Which biaxial strain in the (010) plane gives AlGaInN3 (Cm) a strain normal to the plane of -1.305 %? The tolerance is 0.200 %. Runs with PET-OMat-S in UPET settle this. Runs are available only at the following settings: -2.4, -1.2, +1.2 and +2.4 %.

Starting at +1.2 % gives a value of -0.722 %. The result up to now is too high. The relevant fact is that a crystal that is stretched in a plane usually gets thinner across it. This points toward +2.4 %. At +2.4 % the value is -1.351 %.

The result matches the target of -1.305 % within the tolerance. The search stops after two runs. Interpolating between the runs gives about +2.31 % for exactly -1.305 %.